For GeSeS (single layer), the biaxial strain in its plane is sought at which its film height comes to 2.88 Å, within 0.01 Å, by means of PBEsol calculations performed with GPAW. Calculations are available only at -2, -1, 0, +1 and +2 %, so the answer can be given only in terms of these settings.

The first run, at 0 %, gives 2.90 Å.

This is too high, and a single run does not show in which direction the setting should move, so a second run is made at -2 %, giving 2.94 Å.

From a straight line through the last two results, the target should be reached at about +1.0 %, and the run at the nearest available setting, +1 %, yields 2.88 Å.

This falls within the tolerance around the target of 2.88 Å, so the search closes after three runs.

The complete sequence of runs set out above is given in the table below, from the first calculation to the last.

```
strain (%)  height (Å)
0                 2.90
-2                2.94
1                 2.88
```